Which of these 12 crystals that contain cadmium reaches a density of states near the Fermi level of 1.30 states/eV per atom within 0.01 states/eV per atom? Running them in turn with r2SCAN+rVV10 in VASP 6.6.1. Earlier calculations give the mean nearest-neighbour distance of each candidate. They are listed below.

| candidate | mean nearest-neighbour distance (Å) |
|---|---|
| Cd2TeSe (P4/mmm) | 2.93 |
| Na2CdPb (F-43m) | 3.18 |
| MgCd (CsCl type) | 2.99 |
| LaCd (CsCl type) | 3.39 |
| Cd2C (antifluorite) | 2.52 |
| YCd3 (Fm-3m) | 3.07 |
| MgCdCu2O4 (P4mm) | 1.99 |
| CdGeSe2 (P4mm) | 2.73 |
| MgZn2CdO4 (P4mm) | 2.03 |
| CdSnO2 (P-6m2) | 2.11 |
| CdSnTe2 (P4mm) | 2.94 |
| CdGeSe (P3m1) | 2.77 |

We pick using a trend seen before in crystals that contain cadmium. Those with a larger mean nearest-neighbour distance mostly have a higher density of states near the Fermi level. The trend is not assumed beyond crystals that contain cadmium.

First candidate: Cd2TeSe. Density of states near the Fermi level: 0.21 states/eV per atom.

Under target, so larger mean nearest-neighbour distance next. Candidate LaCd, mean nearest-neighbour distance 3.39 Å. Result: 1.30 states/eV per atom.

This crystal is the one we wanted. Search done after two runs.